We seek the pressure that brings the density of YNbO4 (P-4m2) to 6.42 g/cm³, within 0.02 g/cm³, using PBEsol calculations in ABINIT 10.8.3. Only the settings 0, 4, 8 and 12 GPa are available for calculation.

Run 1 (0 GPa): 6.05 g/cm³. The value is too low. Given that pressure raises the density, the appropriate next setting is 4 GPa. The run with 4 GPa gives 6.18 g/cm³.

A straight line through the last two runs reaches the target at about 11.4 GPa. The nearest available setting is 12 GPa, which gives 6.41 g/cm³. This is close enough to the target, and the search ends here after three runs.